Which of 14 films with (010) faces has an ionisation energy of 4.839 eV, within 0.100 eV? The ionisation energy is calculated with PBEsol in the unnamed code, one candidate at a time. The mean nearest-neighbour distance of each candidate is known from earlier calculations:

```
candidate           crystal structure                     film  mean nearest-neighbour distance (Å)
Al2GaIn3N6(010)                    Cm                   10.0 Å                               1.9259
Ge3Sn3Te3SeS2(010)                 Cm                   12.4 Å                               2.6167
In3AsP2(010)                     Imm2                    6.3 Å                               2.5505
Ga2HgSe2(010)                       –   9 Å, Se at the surface                               2.5376
PbO2(010)                        Pbcn                    5.9 Å                               2.1132
ZnCd2Hg3Te3S3(010)                 Cm                   19.5 Å                               2.5092
BaZnF4(010)                    Cmc2_1                   14.6 Å                               2.0968
NbVO4(010)                     P2_1/c                    4.7 Å                               1.8509
CaZrS3(010)                      Pnma                    5.5 Å                               2.4529
InTlI2(010)                         –  12 Å, Tl at the surface                               3.2296
Mg2Cd3Te3Se2(010)                  Cm                    4.5 Å                               2.5960
MgZn3O4(010)                       Cm                    8.1 Å                               1.9161
ZrGeO4(010)                      Cmmm                   13.4 Å                               1.9287
Si2CN4(010)                    P2_1/m                    4.1 Å                               1.5140
```

Among films with (010) faces, those with a larger mean nearest-neighbour distance have mostly had a lower ionisation energy in earlier results, and the choice of candidates follows this. The first candidate is CaZrS3(010), with an ionisation energy of 6.091 eV. This is too high, so a crystal with a larger mean nearest-neighbour distance comes next: InTlI2(010), with 3.2296 Å. It gives 4.180 eV. This is too low, so a crystal with a smaller mean nearest-neighbour distance comes next: Mg2Cd3Te3Se2(010), with 2.5960 Å. It gives 5.734 eV. To bring the value down, Ge3Sn3Te3SeS2(010) with a larger mean nearest-neighbour distance (2.6167 Å) is calculated next: 4.723 eV. Search ended without a match after four runs. From the results and the search rule, the wanted crystal should have a mean nearest-neighbour distance between 2.5960 Å and 2.6167 Å, but no untried candidate falls in that range. Closest result: Ge3Sn3Te3SeS2(010), at 4.723 eV.